## A crystal with a chosen density among crystals of space group Pm

Among 11 crystals of space group Pm, which one has a density of 7.5 g/cm³ to within 0.2 g/cm³? I find out by calculating candidates one by one with PET-OMat-S, in UPET.

The table below gives the known mean atomic mass of all candidates.

| candidate | mean atomic mass (u) |
|---|---|
| Sn2Pb6Te3Se5 | 141.1 |
| SiGe3Sn4 | 90.1 |
| CsBaSb4 | 126.2 |
| AlGaTl4Sb6 | 137.1 |
| Al7GaP4N4 | 27.4 |
| VPd3Pt2Si3 | 93.8 |
| Fe2Ni8PdPt | 73.6 |
| Si3Ge8C | 56.4 |
| Zn2CdHgTe2Se2 | 107.1 |
| AlIn3N4 | 53.4 |
| AlGa2BAs2N2 | 44.4 |

The choice is guided by a trend seen earlier for crystals of space group Pm. Where the mean atomic mass is higher, the density is mostly higher as well.

A first calculation, for Al7GaP4N4, gives a density of 3.0 g/cm³.

Since the result lies below the target, I choose a candidate with a higher mean atomic mass. It is Zn2CdHgTe2Se2 (107.1 u), and the result is 6.0 g/cm³.

The value falls short of the target. Next comes AlGaTl4Sb6, with a higher mean atomic mass of 137.1 u, and it gives 6.3 g/cm³.

Too low. I therefore pick Sn2Pb6Te3Se5, whose mean atomic mass is higher at 141.1 u, and obtain 7.4 g/cm³.

This is the crystal I was looking for.